**Setting the mean nearest-neighbour distance of SiGe (P-6m2) by way of the strain along [11-20] under uniaxial stress**

The aim is to find the strain along [11-20] under uniaxial stress at which SiGe (P-6m2) has a mean nearest-neighbour distance of 2.3830 Å, to within 0.0004 Å. The runs use Tersoff in LAMMPS 22 Jul 2025. The choice is limited to -1.6, -0.8, 0, +0.8 and +1.6 %. Settings in between can't be run.

The search begins at 0 %, with a result of 2.3900 Å. So far the result is too high. We know that stretching a crystal usually moves its atoms apart. That points to -1.6 %, which gives 2.3833 Å. Close enough to the target of 2.3830 Å. The search ends after two runs.